# Finding a crystal with a wanted density among crystals of space group Pm

We search 13 crystals of space group Pm for a density of 6.7 g/cm³, within 0.3 g/cm³. Candidates are calculated one by one with PBEsol in the unnamed plane-wave code.

The candidates and their known mean atomic mass are as follows.

```
candidate      mean atomic mass (u)
VSnN2F2                       39.28
Nb3Al5Co4                     54.11
Si7C                          26.08
Cs2Ag4IBrCl4                  87.16
MnNiB2P2                      32.87
Ni4CuAgSn2                    80.45
ScHf3Ti4Si8                   62.29
PdPt3TeO3                    108.41
Ga2Pd3PtGe2                   99.88
MnRhB2P2                      40.24
Zr3HfSi2C2                    66.54
Nb3Pt3Si2GeSn                111.15
Ta2VCN2                       75.48
```

A guide for crystals of space group Pm: when the mean atomic mass is higher, the density is mostly higher. Earlier results show this.

The first calculation, for Zr3HfSi2C2, gives a density of 7.8 g/cm³. The result exceeds the target, so a lower mean atomic mass is needed. Nb3Al5Co4 has 54.11 u and gives 6.6 g/cm³. So this crystal is the one. The search took two runs.